Our question is simple to state: what biaxial strain in the (100) plane brings the minimum direct gap of PtSn2SeS5 (Cm) to 1.636 eV, to within 0.004 eV? Calculations with HSE06@PBE in GPAW 26.7.0 will tell us. The geometry of each crystal comes from an earlier relaxation with PBE+D3(BJ), a separate method. Runs are available at 0, +1, +2 and +3 % and at no other settings.

We start at 0 % and get 1.721 eV.

The value from the first run, made at the end of the range, is too high. The remaining settings all lie on one side, so +2 % comes next. It yields 1.667 eV.

A straight line through the last two runs reaches the target at about +3.1 %. The nearest available setting is +3 %, which gives 1.636 eV.

This is within the tolerance of the target, so the search ends here after three runs.

Below is the full list of runs from the steps above, kept in the order in which they were made.

| strain (%) | minimum direct gap (eV) |
|---|---|
| 0 | 1.721 |
| 2 | 1.667 |
| 3 | 1.636 |